Target: a density of 5.41 g/cm³ (tolerance 0.04 g/cm³) for BaNiO2 (Cmcm), adjusted through the share of Ba replaced by Sr. Method: PBEsol, VASP. Within this data set, the setting takes the values 0, 25, 50, 75 and 100 % only.

A first run was made at 50 %. It gives 5.81 g/cm³. The result lies above the target. A second run at 100 %, needed to establish the direction, gives 5.42 g/cm³. This value lies within the tolerance of the target, and the search stops here.